This record follows a search for the biaxial strain in the (001) plane that brings the band gap of SiO2 (Ima2) to 5.698 eV, within 0.004 eV. All runs used RPBE in GPAW 26.7.0. The atomic positions and cell shapes were taken from a prior relaxation with PBEsol. Results can be looked up for the settings -1, 0, +1 and +2 %, but not for any intermediate setting.

We start at 0 %, which gives 5.692 eV. That is too low, and one run alone does not show which way to go, so a second run is made at +1 %. It gives 5.650 eV.

The value moved in the wrong direction. A run on the other side, at −1 %, gives 5.710 eV. No setting reaches the target. The neighbouring settings −1 % and 0 % give results on either side of 5.698 eV, but neither is within the tolerance. The closer one is 0 %, with 5.692 eV. A straight line between the two results reaches 5.698 eV at about −0.3 %.